Density of ZnHg6S7 (I-4m2) as a function of pressure

We search for the pressure that brings the density of ZnHg6S7 (I-4m2) to 7.63 g/cm³ within 0.01 g/cm³, using LDA in VASP. The available runs cover 0, 0.5, 1 and 2 GPa and no settings in between.

The search begins at 0 GPa, which gives 7.42 g/cm³. The current result is too low, and pressure raises the density. The search therefore tries 0.5 GPa next and obtains 7.48 g/cm³.

A linear estimate from the last two results points to roughly 1.75 GPa, so the next run goes to 2 GPa, the closest available setting, and returns 7.63 g/cm³. This lies within the tolerance around the target of 7.63 g/cm³, so the search stops after three runs.